# Screening crystals that contain lanthanum by density

Which of 8 crystals that contain lanthanum has a density of 5.5 g/cm³, within 0.1 g/cm³? We calculate the density for one candidate at a time, with r2SCAN in GPAW.

We already know the mean atomic mass for each candidate:

| candidate | structure | mean atomic mass (u) |
|---|---|---|
| LaAg | CsCl type | 123.4 |
| LaFeCo | Imma | 84.6 |
| LaYAl2O6 | P-3m1 | 37.8 |
| LaLuTaNbO8 | P2 | 59.6 |
| LaLuYAlO6 | R3 | 52.6 |
| LaH3 | Fm-3m | 35.5 |
| LaBi3 | Cu3Au type | 191.5 |
| KLaTa2O6 | Fm-3m | 63.6 |

The choice follows a trend from earlier results for crystals that contain lanthanum: a higher mean atomic mass mostly comes with a higher density.

Candidate one is KLaTa2O6. The calculation gives 8.1 g/cm³.

We need a lower value, so we move to a lower mean atomic mass. LaH3 has 35.5 u and gives 5.5 g/cm³.

This crystal meets the target. No further calculation is needed.